### Matching a wanted density within crystals that contain cobalt

I wanted to find, among 9 crystals that contain cobalt, one with a density of 9.31 g/cm³ give or take 0.30 g/cm³. Each candidate was calculated in turn with PBEsol in GPAW 26.7.0.

Here are the candidates with their known mean atomic mass:

```
candidate           mean atomic mass (u)
MnFeCoNi (Pmm2)                     57.1
Co2NiSi3 (P4/mmm)                   43.5
Co5Ir3 (Cmm2)                      108.9
GaCo4Ni3 (P4/mmm)                   60.2
CoCu2PbSe4 (I-42m)                  88.6
MnCo (R-3m)                         56.9
NaCoO2 (R-3m)                       28.5
AlCoO3 (R-3)                        26.8
Co3Ir (Pmm2)                        92.3
```

For crystals that contain cobalt, earlier results show that those with a higher mean atomic mass mostly have a higher density, so I used that to guide the choice.

1. For Co2NiSi3, my first candidate, the density is 6.78 g/cm³.
2. To bring the value up, GaCo4Ni3 is chosen for its higher mean atomic mass (60.2 u). Result: 9.23 g/cm³.

So this crystal is the answer, after two runs.